Among 10 films with (110) faces, one with an electron affinity of 2.62 eV within 0.10 eV is sought. vdW-DF-cx calculations in SIESTA, one candidate at a time. Geometries come from a relaxation with PBE. Earlier calculations give the band gap of each candidate:

\begin{tabular}{lrrr}
\hline
candidate & crystal structure & film & band gap (eV) \\
\hline
Na2HgO2(110) & I4/mmm & 9.8 Å & 1.874 \\
SiGeO4(110) & C222\_1 & 15.2 Å & 4.055 \\
B3AsP2(110) & – & 10 Å, As at the surface & 0.625 \\
B3P2N(110) & – & 10 Å, N at the surface & 0.727 \\
BP(110) & – & 10 Å, P at the surface & 0.520 \\
HfGeTe4(110) & Cmc2\_1 & 7.7 Å & 0.453 \\
AgPS3(110) & C2/m & 17.0 Å & 1.453 \\
Y2Si2O7(110) & C2/m & 16.3 Å & 4.328 \\
Li2Te(110) & antifluorite & 11.5 Å & 2.966 \\
Al2O3(110) & C2/m & 11.4 Å & 3.177 \\
\hline
\end{tabular}

In earlier results for films with (110) faces, band gaps and electron affinities mostly move in opposite directions: a larger band gap usually means a smaller electron affinity. This guides the choice.

First candidate: HfGeTe4(110), 4.30 eV.

The value is above the target, so the next candidate has a larger band gap. This is Li2Te(110) (2.966 eV), which gives 2.11 eV.

Since the result falls short, the next pick has a smaller band gap: AgPS3(110) at 1.453 eV, yielding 4.11 eV.

The result is too high, which points to a larger band gap. The next candidate is therefore Na2HgO2(110), with a band gap of 1.874 eV, and it gives 2.65 eV.

This crystal is the one looked for, and the search ends here.